**On the biaxial strain in the (001) plane required for a given volume per atom of NiPd3Ge4 (Pm)**

At what biaxial strain in the (001) plane does the volume per atom of NiPd3Ge4 (Pm) reach 15.32 Å³, to within 0.02 Å³? This question is addressed here by calculations with PBEsol in VASP. The set of settings at which calculations were possible is limited to -1.2, 0, +1.2 and +2.4 %.

The first calculation, at +2.4 %, gives 15.48 Å³.

Given that the present result is too high, and given that stretching a crystal usually gives it more volume, the appropriate next setting is +1.2 %. It gives 15.33 Å³.

With this result inside the tolerance, the search is complete after two runs.